For MgTa2O6 (P4_2/mnm), the thickness of a film with (001) faces was sought at which the mean nearest-neighbour distance equals 1.950 Å, within 0.004 Å. The answer was obtained from PET-OMat-S calculations in UPET 0.3.1. Runs can only be carried out at the following settings: 4.6, 9.2, 13.8 and 18.4 Å.

The search was started at 9.2 Å, where 1.897 Å was obtained.

Too low a value was obtained, and one run does not show which way to go. A second run at 13.8 Å gave 1.938 Å.

This moved toward the target but not far enough, and the next run was made further on, at 18.4 Å. It gave 1.952 Å.

The tolerance is met by this value, so the search was concluded.